### Selecting among crystals that contain indium by their volume per atom

The question addressed here is which of 12 crystals that contain indium reaches a volume per atom of 11.9 Å³, allowing a deviation of 0.9 Å³. Candidates were calculated singly with r2SCAN in VASP.

The following table gives the previously known mean atomic mass for every candidate.

\begin{tabular}{lrr}
\hline
candidate & structure & mean atomic mass (u) \\
\hline
GaInTeSe & P2/m & 97.78 \\
Al3GaIn2As3N3 & Cm & 53.92 \\
Ga2InSb3 & P6\_3mc & 103.26 \\
Zn2AlIn3O8 & R-3m & 45.01 \\
InGe4Bi3Te10 & Pm & 128.24 \\
Al5InAs3P3 & Cm & 47.28 \\
TaNb2In & P2/m & 120.40 \\
In3CuAg2Sn2 & Pm & 107.65 \\
In6Te & R-3m & 116.65 \\
In5As2P3 & C2 & 81.69 \\
Sc6GaInN8 & C2 & 35.40 \\
Sc2Ga2InN5 & R3m & 41.42 \\
\hline
\end{tabular}

For crystals that contain indium, earlier results indicate that the volume per atom is mostly larger where the mean atomic mass is higher. The choice of candidates follows this tendency.

The first candidate is Sc2Ga2InN5, whose volume per atom comes out as 10.9 Å³.

To raise the result, a candidate with a higher mean atomic mass is needed. Zn2AlIn3O8, at 45.01 u, gives 11.9 Å³.

Since the value is within the tolerance, this crystal is identified as the one sought, and no further candidates need to be examined.